The task is to find, among 11 films that contain potassium, one whose ionisation energy equals 7.617 eV to within 0.200 eV. Candidates are calculated one after another with HSE06@PBE, using GPAW 26.7.0. The geometries were not optimised in these calculations but taken from an earlier relaxation with PBE. For each candidate, the band gap is already known from previous calculations:

| candidate | crystal structure | film | band gap (eV) |
|---|---|---|---|
| Cs3RbK2Au6Se6(010) | – | 11 Å, K at the surface | 2.39 |
| KCl(110) | CsCl type | 16.3 Å | 5.48 |
| Cs2KI3(001) | – | 11 Å, Cs at the surface | 4.68 |
| K3BrCl2(11-20) | P-6m2 | 8.9 Å | 5.30 |
| K2PdCl6(111) | Fm-3m | 11.5 Å | 2.54 |
| KInTe2(101) | I4/mcm | 11.3 Å | 1.97 |
| KMgAs(100) | P4/nmm | 6.9 Å | 1.12 |
| KMgSb(100) | P4/nmm | 14.5 Å | 1.55 |
| KSbSe2(001) | P2/c | 6.3 Å | 1.72 |
| KCaCO3F(11-20) | P-6m2 | 5.2 Å | 5.53 |
| CsKY2F8(11-20) | – | 8 Å, Cs at the surface | 8.33 |

Among films that contain potassium, previous calculations indicate that a larger band gap usually goes with a higher ionisation energy. This trend informs which candidate to examine next.

For KSbSe2(001), the first crystal examined, the result is 5.312 eV. Since the value is too low, the next candidate should have a larger band gap. K3BrCl2(11-20), with 5.30 eV, gives 6.811 eV. Too low, then. Moving to a larger band gap leads to KCaCO3F(11-20) (5.53 eV), for which the calculation returns 6.982 eV. With the value below the target, CsKY2F8(11-20) is chosen for its larger band gap of 8.33 eV. Its result is 9.117 eV. The search ends without a candidate to propose. Its guiding rule and the values computed so far narrow the band gap of the desired crystal to the range from 5.53 eV to 8.33 eV, and no candidate left untried falls inside it. Of the crystals examined, KCaCO3F(11-20) came closest, at 6.982 eV.